Determination of the biaxial strain in the (0001) plane required for a given strain normal to the plane of ZrMn2Ru4Mo (R-3m)

The question is at which biaxial strain in the (0001) plane the strain normal to the plane of ZrMn2Ru4Mo (R-3m) reaches -0.5 %, within 0.1 %. It is answered by calculations with PBEsol in GPAW. At settings other than -1.5, -0.75, +0.75 and +1.5 %, no runs could be done.

The first run, at -0.75 %, gives 0.6 %. The current result is too high, and a crystal that is stretched in a plane usually gets thinner across it. This fixes the side on which the next setting is chosen. At +1.5 % the calculation gives -1.1 %. By a linear estimate based on the last two runs, the target lies at about +0.71 %. The next run is therefore at +0.75 %, with the result -0.6 %. This lies within the tolerance, and the search ends after three runs.